To find which of 10 crystals of space group Pmmn comes within 5 GPa of a bulk modulus of 197 GPa, I ran PET-OMat-S in UPET for one candidate at a time. Below is the volume per atom of each candidate, taken from earlier calculations.

```json
[
  {"candidate": "Ni3Ru", "volume per atom (Å³)": 11.6},
  {"candidate": "Sc4GaInN6", "volume per atom (Å³)": 11.5},
  {"candidate": "TiTaSiGe", "volume per atom (Å³)": 16.0},
  {"candidate": "NbVNi4", "volume per atom (Å³)": 12.3},
  {"candidate": "Cu3Bi", "volume per atom (Å³)": 16.4},
  {"candidate": "SrLaPd4Ge4", "volume per atom (Å³)": 20.1},
  {"candidate": "Ni3Pd", "volume per atom (Å³)": 12.0},
  {"candidate": "WMoSi4", "volume per atom (Å³)": 13.6},
  {"candidate": "HfTiN2", "volume per atom (Å³)": 10.8},
  {"candidate": "TiNbSiGe", "volume per atom (Å³)": 16.0}
]
```

Among crystals of space group Pmmn, a larger volume per atom has mostly gone with a lower bulk modulus in earlier results. That guided the choice here.

The first candidate is TiNbSiGe, with a bulk modulus of 140 GPa. The value is too low, so a smaller volume per atom is needed. NbVNi4, at 12.3 Å³, gives 196 GPa. This crystal is the one being sought, so the search ends after two runs.